## Target density for TaCd2N3 (C2/m), varying the strain along [100] under uniaxial stress

The question is at which strain along [100] under uniaxial stress the density of TaCd2N3 (C2/m) comes to 9.83 g/cm³, within 0.01 g/cm³. It is settled by r2SCAN calculations run in the unnamed plane-wave code. Runs are possible only at 0, +0.8, +1.6 and +2.4 %.

A first calculation at +2.4 % yields 9.76 g/cm³.
Stretching a crystal usually lowers its density. With the current value too low, that points to +0.8 %, which gives 9.82 g/cm³.
Target reached within the tolerance after two runs, so no further runs are needed.